# Finding the biaxial strain in its plane at which NbCoTe2 (single layer) reaches a given work function

NbCoTe2 (single layer): which biaxial strain in its plane gives a work function of 4.63 eV, to within 0.01 eV? Calculations with r2SCAN in the unnamed code should answer this. We are restricted to -2, -1, 0, +1 and +2 %. Any other setting cannot be run.

The first calculation, at 0 %, comes out at 4.56 eV. The value is too low, but a single run gives no direction. Tried -2 % next and got 4.49 eV. From a linear estimate the target lies at about +2.0 %. The run at +2 %, as near as is available, gives 4.69 eV. The last two runs, joined by a straight line, meet the target at roughly +0.8 %. Using +1 %, the nearest available, gives 4.63 eV. This is close enough to 4.63 eV, so the search ends here, after four runs.